To determine at which biaxial strain in the (0001) plane the mean nearest-neighbour distance of In4Te2SeS (P3m1) comes to 2.740 Å (within 0.001 Å), we performed a series of PBE+D3(BJ) calculations with SIESTA 5.4.2. Runs can be carried out only at -1.5, -1, -0.5 and 0 %, with no intermediate settings.

The first run, at 0 %, gives 2.749 Å.

It is known that stretching a crystal usually moves its atoms apart. As the value reached so far is too high, the search moves to the side this points to, where -1 % gives 2.741 Å.

Since this is within the tolerance, the search is complete after two runs.